# Screening crystals of three elements for a specified maximum zone-centre phonon frequency without LO shift

Out of 11 crystals of three elements, I looked for one with a maximum zone-centre phonon frequency without LO shift of 342 cm⁻¹, within 10 cm⁻¹. Each candidate was calculated in turn using PET-MAD-S 1.6 in UPET 0.3.1.

The table below lists the mean nearest-neighbour distance of each candidate, taken from earlier calculations.

```
candidate          mean nearest-neighbour distance (Å)
AlAuSe2 (P3m1)                                   2.438
CuPdSn8 (C222)                                   2.777
SiGe2Pb (P-4m2)                                  2.519
SrHfBr2 (P-3m1)                                  2.961
LaTiSi2 (Pmc2_1)                                 2.601
Mg5TeSe4 (I-4m2)                                 2.606
InBSb2 (P-4m2)                                   2.468
LiBeBi (P6_3/mmc)                                2.676
Lu3InC (Pm-3m)                                   2.567
WMoO4 (P2_1/c)                                   1.964
Tl3SbTe3 (R3m)                                   3.052
```

Among crystals of three elements, previous results show that the maximum zone-centre phonon frequency without LO shift is mostly lower where the mean nearest-neighbour distance is larger, so the choice was guided by the mean nearest-neighbour distance.

First, Lu3InC was calculated, and the result is 421 cm⁻¹. As this is too high, a crystal with a larger mean nearest-neighbour distance was needed, and CuPdSn8, at 2.777 Å, gives 150 cm⁻¹. The last two results give a linear estimate of about 2.628 Å for the mean nearest-neighbour distance. Among those left, Mg5TeSe4 comes nearest at 2.606 Å, and its result is 326 cm⁻¹. Based on a straight line through the last two results, the mean nearest-neighbour distance needed is about 2.590 Å. The closest remaining candidate is LaTiSi2 (2.601 Å), giving 392 cm⁻¹. The closest result obtained was 326 cm⁻¹, for Mg5TeSe4. According to the trend in the results and the guiding rule, a mean nearest-neighbour distance between 2.601 Å and 2.606 Å would be needed, but no candidate left to try had a value in that range, and so the search was brought to an end at this point.